Choosing the biaxial strain in the (001) plane that gives W4Se7S (Cm) its target band gap

Task: determine the biaxial strain in the (001) plane for which the band gap of W4Se7S (Cm) equals 0.73 eV to within 0.01 eV, using PBE+D3(BJ) calculations in VASP. The runs are restricted to -3, -2, -1 and 0 %, and no other settings are available.

Starting at 0 %, the calculation gives 0.85 eV. The first run, at the outermost setting, gave a value that is too high. With that, the search can only move in one direction. Next comes -2 %, with a result of 0.73 eV. The result agrees with the target of 0.73 eV within the tolerance, so no further runs are needed.